Finding the biaxial strain in the (0001) plane that gives Al2GaN3 (P-3m1) a chosen band gap

This example asks at which biaxial strain in the (0001) plane the band gap of Al2GaN3 (P-3m1) equals 2.86 eV, to within 0.03 eV. We answer it by calculations in GPAW with HSE06@PBE. Before these calculations, the structures had been relaxed with another method, PBE. Calculations are available only at the following settings: -1.2, 0, +1.2 and +2.4 %.

Our starting point is +1.2 %, which gives 3.12 eV. This lies above the target. To learn which way the value moves, we add a run at +2.4 %, and it gives 2.87 eV. The result lies within the tolerance, so no further runs are needed.